The question addressed is which biaxial strain in the (001) plane gives ScNbPb2O6 (Amm2) a density of 7.458 g/cm³ to within 0.020 g/cm³. The answer comes from a series of LAK calculations in VASP. Calculations are limited to a fixed set of settings, namely -2, -1, 0, +1 and +2 %.

The initial run is made at 0 % and returns 7.409 g/cm³. It is known that stretching a crystal usually lowers its density. With the value so far too low, the workflow continues on the side this indicates and calculates -2 %, which yields 7.591 g/cm³. The linear estimate from the last two runs is about -0.5 %. Taking the nearest available setting, -1 %, the calculation gives 7.501 g/cm³. No available setting meets the tolerance. The target of 7.458 g/cm³ lies between the results of the neighbouring settings -1 % and 0 %, but both miss it by too much. Of the two, -1 % comes closest with 7.501 g/cm³, and linear interpolation places the target at roughly -0.5 %.